Search among 10 crystals of three elements for an effective hole mass of 2.0 mₑ within 0.1 mₑ, calculating one candidate at a time with PBE+U in Quantum ESPRESSO 7.5. Relaxation of the structures was done earlier, with PBEsol. The band gap of each candidate is known from earlier calculations.

| candidate | band gap (eV) |
|---|---|
| MgZn2Se3 (I-4m2) | 1.8 |
| Cu4BrN (P-43m) | 1.1 |
| MnCdTe2 (P3m1) | 0.9 |
| Cu4NCl (P-43m) | 1.2 |
| MgZn2O3 (I-4m2) | 1.9 |
| Na2CrO4 (Cmcm) | 2.9 |
| FeSeS (P2_12_12) | 0.9 |
| MnCd2S3 (Imm2) | 1.0 |
| FeSeS (P2/m) | 0.6 |
| Li2CrO4 (Cmcm) | 2.6 |

In earlier results for crystals of three elements, the effective hole mass is mostly larger when the band gap is larger. This is used to pick candidates.

FeSeS (P2/m) first: 0.5 mₑ. The result is too low, so MgZn2Se3 follows, its band gap larger at 1.8 eV. Result 0.3 mₑ. Contrary to the guide, MgZn2Se3 is further off. Band gap alone does not set the result. Continuing. To bring the result up, we take a crystal with a larger band gap, namely Li2CrO4 at 2.6 eV. Its result is 2.0 mₑ. It is within tolerance, so this is the crystal sought.